To find the biaxial strain in the (010) plane at which HfTiO4 (C2/m) has a mean nearest-neighbour distance of 1.9808 Å within 0.0010 Å, runs at several settings are calculated with PET-OMat-S in UPET 0.3.1. Calculations are available only at 0, +1, +2 and +3 %.

The calculation at 0 %, the first in the series, gives 1.9595 Å. So far the value is too low. It is known that stretching a crystal usually moves its atoms apart, and this points to +2 % as the next setting. The calculation there gives 1.9812 Å. This meets the target of 1.9808 Å within the tolerance, which ends the search.